The question was which of 11 crystals that contain phosphorus had an entropy at 298 K of 34.83 J/(K·mol of atoms), within 0.60 J/(K·mol of atoms). We calculated the entropy at 298 K one candidate at a time, with PBEsol in VASP.

Each candidate came with a known mean atomic mass, shown below.

```
candidate  structure  mean atomic mass (u)
Ga4SbAs2P      P-42m                  72.7
CdP4          P2_1/c                  47.3
In3AsP2        I-4m2                  80.2
Li4Zn4PN3      P-43m                  30.2
Ta4As3P           C2                 122.4
In4AsP3        P-4m2                  78.4
La2PSe        P4/mmm                  96.9
Ca2PBr          R-3m                  47.8
MoP             Pnma                  63.5
Al4PN3         P-43m                  22.6
NbP           I4_1md                  61.9
```

We relied on a trend seen in crystals that contain phosphorus. Where the mean atomic mass was higher, the entropy at 298 K was mostly higher too. The next candidate was picked on that basis.

A first calculation on La2PSe gave an entropy at 298 K of 35.91 J/(K·mol of atoms). This was too high. We picked In3AsP2, with a lower mean atomic mass of 80.2 u. The result was 34.59 J/(K·mol of atoms). This was the crystal we were looking for. The search stopped.